Using rev-vdW-DF2 in VASP, we vary the biaxial strain in the (0001) plane for Sc2Ge2Te5 (P-3m1) until its volume per atom comes to 27.670 Å³, within 0.090 Å³. Keep in mind that runs can be done only at -2.4, -1.2, 0, +1.2 and +2.4 %.

The search begins with a run at 0 %, which gives 28.537 Å³. Because stretching a crystal usually gives it more volume, a value that is too high calls for -2.4 % next. This run gives 27.642 Å³. The result lies within the tolerance, and the search is done after two runs.